### Search over the biaxial strain in the (001) plane for a desired volume per atom of CaF2 (rutile)

Which biaxial strain in the (001) plane gives CaF2 (rutile) a volume per atom of 17.245 Å³, within 0.040 Å³? To find out, we ran PBE calculations in VASP at several settings. The calculations are restricted to the following settings: 0, +1.2, +2.4 and +3.6 %.

The initial setting is 0 %, and it gives 16.445 Å³. With the value too low, the choice of the next setting follows from the fact that stretching a crystal usually gives it more volume. Accordingly, +1.2 % is tried next, and it yields 16.701 Å³. From a straight line through the latest two values, the target falls at roughly +3.8 %. Running the nearest setting, +3.6 %, gives 17.240 Å³. The result is close enough to the target of 17.245 Å³, and the search stops after three runs.